The target is a density of 17.567 g/cm³ for Ta2W (Fmmm), within 0.006 g/cm³, and the setting to be found is the strain along [100] under uniaxial stress. All runs use EAM in LAMMPS 22 Jul 2025. Only the settings -0.75, 0, +0.75 and +1.5 % can be used for the calculations.

At −0.75 %, the first calculation gives 17.642 g/cm³. So far the result is too high. It is known that stretching a crystal usually lowers its density, and this points to +0.75 % as the next setting. That run gives 17.563 g/cm³. This is within the tolerance, so the search ends here after two runs.